On the biaxial strain in its plane required for a given mean nearest-neighbour distance of GaTe (single layer)

For GaTe (single layer), the biaxial strain in its plane is sought at which the mean nearest-neighbour distance comes to 2.5620 Å, within 0.0020 Å. Each run is a calculation with r2SCAN in GPAW. The set of settings at which calculations were possible is limited to 0, +1.5, +3 and +6 %.

A first run is made at 0 %, giving 2.5524 Å. At this stage the result is too low. It is known that stretching a crystal usually moves its atoms apart, and the search therefore moves to +3 %. This setting gives 2.5742 Å. On a linear estimate from the last two points, the target should be reached at roughly +1.3 %. At +1.5 %, the nearest setting available, the calculation gives 2.5630 Å. Since this agrees with the target of 2.5620 Å to within the tolerance, the search concludes after three runs.